For Si3Ge2 (R3m), we ask which biaxial strain in the (0001) plane gives a density of 3.457 g/cm³, with a tolerance of 0.010 g/cm³, and answer it with MACE-MPA-0 runs in MACE 0.3.16. Runs can be performed at -2.4, -1.2, 0, +1.2 and +2.4 %, but not at any intermediate setting.

Our first run is at 0 % and gives 3.543 g/cm³.
The result so far is too high. Since stretching a crystal usually lowers its density, we move to +2.4 %, which gives 3.418 g/cm³.
A straight line through the last two runs reaches the target at about +1.7 %. The nearest available setting, +1.2 %, gives 3.480 g/cm³.
No available setting meets the tolerance. The neighbours +1.2 % and +2.4 % bracket the target of 3.457 g/cm³, and +1.2 % comes closest at 3.480 g/cm³. Linear interpolation puts the target near +1.6 %.